**Matching a chosen maximum zone-centre phonon frequency without LO shift within crystals that contain oxygen**

One at a time, 10 crystals that contain oxygen are calculated with PBEsol+D3 in SIESTA until one has a maximum zone-centre phonon frequency without LO shift of 596.8 cm⁻¹, within 10.0 cm⁻¹.

The mean atomic mass of each candidate is already known and is listed below.

| candidate | structure | mean atomic mass (u) |
|---|---|---|
| Mg2ZnCdO4 | Pm | 36 |
| SnO2 | rutile | 50 |
| ZnIn2SnO6 | R3 | 51 |
| AlGaCu2O4 | P-3m1 | 36 |
| KNO2 | Imm2 | 21 |
| Cd2SnO4 | Pbam | 58 |
| NaClO3 | P2_1/m | 21 |
| Ba2GeO4 | I4/mmm | 59 |
| AlGaIn2O6 | P-6m2 | 42 |
| Ca2ZnCl2O2 | I4/mmm | 35 |

For crystals that contain oxygen, earlier results link a higher mean atomic mass with a lower maximum zone-centre phonon frequency without LO shift in most cases. That trend steers the choice of candidate.

AlGaIn2O6 is calculated first and gives 734.9 cm⁻¹.

Too high. The next candidate should have a higher mean atomic mass, so SnO2 (50 u) is tried. It gives 732.5 cm⁻¹.

That is too high, so next comes a crystal with a higher mean atomic mass: Cd2SnO4, at 58 u. It gives 587.1 cm⁻¹.

Having found the crystal that meets the target, the search stops after three runs.